Finding the biaxial strain in the (0001) plane at which Zn2SeS (P3m1) has the desired volume per atom

This search concerns Zn2SeS (P3m1): which biaxial strain in the (0001) plane brings its volume per atom to 21.1 Å³, within 0.1 Å³? Each run is a calculation with Stillinger-Weber in LAMMPS. Runs can be carried out at the following settings only: -4.5, -3, -1.5 and 0 %.

The initial run at 0 % gives a value of 21.4 Å³. It is known that stretching a crystal usually gives it more volume. With the current value too high, this points to -1.5 % as the next setting, which gives 21.0 Å³. The result lies within the tolerance of the target value, so the search is complete after two runs.